### Setting biaxial strain in the (001) plane so that KNbO3 (cubic perovskite) has the wanted band gap

Target: a band gap of 1.473 eV for KNbO3 (cubic perovskite), with a tolerance of 0.006 eV. The setting to vary is the biaxial strain in the (001) plane, and the calculations use AM05 in VASP 6.6.1. Only the settings 0, +0.75, +1.5 and +2.25 % are available, so the search is limited to these values.

We start at 0 % and get 1.512 eV. The value from the first run, made at the extreme setting, is too high. With only one direction left, we take +1.5 % next. The result is 1.438 eV. A linear estimate based on the last two runs gives +0.79 %. Next is +0.75 %, the closest available setting, with a result of 1.475 eV. This meets the target of 1.473 eV within the tolerance. The search is complete.

For reference, here are all the runs from this search, in the order they were carried out:

| strain (%) | band gap (eV) |
|---|---|
| 0 | 1.512 |
| 1.5 | 1.438 |
| 0.75 | 1.475 |